The goal is to find the pressure at which the mean nearest-neighbour distance for ZrZn2AuPd4 (R-3m) comes to 2.6707 Å, within 0.0020 Å. I ran PBE calculations in the unnamed plane-wave code at several settings. Only 0, 2.5, 5 and 10 GPa are available as settings for the runs, so intermediate values can't be checked directly.

Starting at 0 GPa, the result is 2.7173 Å.

As the value is too high and pressure usually brings the atoms closer together, the search shifts to 5 GPa. That run gave 2.6920 Å.

Drawing a straight line through the last two results puts the target at roughly 9.2 GPa. The closest available setting, 10 GPa, gives 2.6697 Å.

That's within the tolerance, so the search is done.